Using LDA (VWN) in FLEUR, the biaxial strain in its plane was adjusted from run to run to bring the minimum direct gap of SnPbO2 (single layer) to 2.204 eV, within 0.020 eV. Before these calculations, all geometries had been optimised using PBE. The available settings are limited to 0, +1, +2 and +4 %.

At 0 %, the starting point, the result is 2.441 eV. The first run used a setting at one end of the available range, and its value was too high. Only settings on one side therefore remain, and the next is +1 %, which gives 2.318 eV. From a linear estimate the target should lie at roughly +1.9 %. The run is made at +2 %, the closest available setting, and returns 2.205 eV. This meets the target within the tolerance, and the search finished after three runs.